Biaxial strain in the (0001) plane needed for a chosen density in TaBiSe4 (P-6m2)

We look for the biaxial strain in the (0001) plane at which TaBiSe4 (P-6m2) has a density of 8.281 g/cm³. A deviation of up to 0.020 g/cm³ is accepted. Each run is a PBE+D3(BJ) calculation with GPAW. Runs are only possible at -1.5, -0.75, 0, +0.75 and +1.5 %.

At 0 %, the first calculation gives 8.107 g/cm³. The search stands at a value that is too low. It is known that stretching a crystal usually lowers its density. Following that, the next setting is -0.75 %. It gives 8.192 g/cm³. A straight line through the last two points hits the target near -1.54 %. Running at -1.5 %, the closest setting, gives 8.282 g/cm³. This matches 8.281 g/cm³ within the tolerance. No further runs are needed.